**Finding the share of Sc replaced by Al that gives ScN (rock salt) a target Debye temperature**

To find the share of Sc replaced by Al that brings the Debye temperature of ScN (rock salt) to 944.7 K (within 10.0 K), I ran a series of PET-MAD-S 1.6 calculations with UPET 0.3.1. For this one, runs can be done at 0, 25, 50, 75 and 100 % and nowhere in between.

I started at 0 %, which gives 916.4 K. Since the opening run sat at an extreme of the available settings and fell short, there is only one direction left to go. The next choice is therefore 50 %, which gives 1017.6 K.

Fitting a straight line to the last two runs suggests 14 %. The closest setting on offer is 25 %, and the result is 951.4 K. That meets the target within the tolerance, and the search ends here.